We want to know at which biaxial strain in the (111) plane the minimum direct gap of CdTe (zinc blende) reaches 0.586 eV, within 0.002 eV. We answer this with PBE calculations in VASP. Runs are available at -1, 0, +1 and +2 % and at no other settings.

We begin at +2 % and obtain 0.436 eV. With the starting setting at the edge of what is available and its result below the target, the search can only proceed in one direction. It moves to 0 %, where the calculation returns 0.580 eV. The result moved the right way but is still short of the target, so we go on to −1 %, which gives 0.586 eV. The target is reached at −1 %, where the result is 0.586 eV. In total the search needed three runs.